Which of the 13 crystals that contain indium reaches an effective hole mass of 0.7 mₑ, within 0.1 mₑ, follows from calculations with WC in GPAW, run for one candidate at a time. For each candidate, the band gap is already known from earlier calculations:

```json
[
  {"candidate": "HfInAu", "structure": "half-Heusler", "band gap (eV)": 0.357},
  {"candidate": "InP", "structure": "zinc blende", "band gap (eV)": 0.542},
  {"candidate": "AlGaIn2AsP3", "structure": "Amm2", "band gap (eV)": 0.695},
  {"candidate": "Ga2In2AsP3", "structure": "Amm2", "band gap (eV)": 0.519},
  {"candidate": "LiInO2", "structure": "I4_1/amd", "band gap (eV)": 1.921},
  {"candidate": "CsInS2", "structure": "I4/mcm", "band gap (eV)": 2.102},
  {"candidate": "AlIn3P4", "structure": "P-43m", "band gap (eV)": 1.180},
  {"candidate": "CaAlInTe2S2", "structure": "C2", "band gap (eV)": 2.247},
  {"candidate": "ScGa2InO6", "structure": "P-3m1", "band gap (eV)": 1.957},
  {"candidate": "AlInS3", "structure": "R3c", "band gap (eV)": 1.557},
  {"candidate": "ScGaIn2O6", "structure": "R3", "band gap (eV)": 2.327},
  {"candidate": "ScGa2InO6", "structure": "P-6m2", "band gap (eV)": 1.614},
  {"candidate": "InCu2BSe4", "structure": "I-4", "band gap (eV)": 0.553}
]
```

For crystals that contain indium, earlier results link a larger band gap to a larger effective hole mass in most cases. The choice of the next candidate follows this trend. The first result, for ScGa2InO6 (P-6m2), is 2.6 mₑ. The result exceeds the target. The search moves to a smaller band gap and takes HfInAu (0.357 eV), which gives 0.5 mₑ. A linear estimate from the last two results places the target near a band gap of 0.477 eV. The closest candidate left is Ga2In2AsP3, at 0.519 eV, which yields 0.1 mₑ. Against the rule of thumb, Ga2In2AsP3 lands further from the target. The band gap is not all that counts. Since the value lies below the target, the search picks AlIn3P4, whose band gap of 1.180 eV is larger. It gives 0.2 mₑ. That is too low, so the next candidate has a larger band gap: AlInS3, with a band gap of 1.557 eV. It gives 0.7 mₑ. With this match, the search concludes after five runs.